### The band gap across crystals with the zinc-blende structure and the search for a target value

Among 10 crystals with the zinc-blende structure, we look for a band gap of 1.43 eV, within 0.08 eV, and run LDA (VWN) in FLEUR MaX-R8.1 on one candidate at a time. The structures come from a prior relaxation with r2SCAN.

We start from the mean atomic mass, which the table gives for each candidate.

```
candidate  mean atomic mass (u)
ZnS                       48.72
ZnO                       40.69
AlP                       28.98
SiSn                      73.40
AlAs                      50.95
InSb                     118.29
InAs                      94.87
ZnSe                      72.18
AlN                       20.49
ZnTe                      96.49
```

Among crystals with the zinc-blende structure, a higher mean atomic mass mostly goes with a smaller band gap, according to earlier results. The search uses this to pick the next candidate.

The first candidate is ZnS, and its band gap comes out as 1.90 eV. The result exceeds the target. We therefore pick ZnSe, whose mean atomic mass is higher at 72.18 u, and obtain 1.03 eV. From a linear estimate, the target lies at a mean atomic mass of about 61.39 u. Among the candidates left, AlAs is closest with 50.95 u, giving 1.37 eV. With this result the search finds its crystal and stops after three runs.